The question is which of 14 crystals of two elements has a band gap of 1.595 eV, within 0.200 eV. I calculated the band gap for one candidate at a time, with EV93 in VASP 6.6.1. I took structures that had already been relaxed with HSE06.

The candidates and their known mean atomic mass:

```
candidate    structure  mean atomic mass (u)
ZnSe               R3m                  72.2
CdSe          wurtzite                  95.7
ZnO           wurtzite                  40.7
SnO2          P6_3/mmc                  50.2
Li2O              Pnma                  10.0
AlSb       zinc blende                  74.4
SiO2          P6_3/mmc                  20.0
SrO2              Cmcm                  39.9
ZnTe               R3m                  96.5
SiO2            P3_221                  20.0
Ga4C3             R-3m                  45.0
MgO           wurtzite                  20.2
RuSi             P2_13                  64.6
SiC               P3m1                  20.0
```

Among crystals of two elements, a higher mean atomic mass mostly goes with a smaller band gap. That is what earlier results show. It guided my choice here. The search began with CdSe. That gives 1.281 eV. The result is below the target. I moved to a crystal with a lower mean atomic mass, ZnSe with 72.2 u. It comes out at 1.925 eV. A straight line through the last two results puts the target at a mean atomic mass of about 84.2 u. AlSb comes nearest among those left, at 74.4 u. It gives 1.561 eV. This is the one. The search among the crystals stops here.